# Thickness of a film with (110) faces as a control on the ionisation energy of SrCaPCl (P4/mmm)

This section traces a search for the thickness of a film with (110) faces at which the ionisation energy of SrCaPCl (P4/mmm) equals 3.41 eV, within 0.02 eV, based on r2SCAN calculations performed in VASP 6.6.1. No settings other than 6.1, 9.1, 12.1 and 15.2 Å were considered in the runs.

The first run, at 12.1 Å, gives 3.49 eV. Being above the target, this result calls for a second run to fix the direction. At 9.1 Å, the value is 3.50 eV.

The direction of that step was wrong. Trying 15.2 Å on the other side instead, the result is 3.41 eV. That result is close enough to the target, so no further runs are needed. In total the search took three runs.

The following table summarizes each of the runs described above, in order of execution.

| thickness (Å) | ionisation energy (eV) |
|---|---|
| 12.1 | 3.49 |
| 9.1 | 3.50 |
| 15.2 | 3.41 |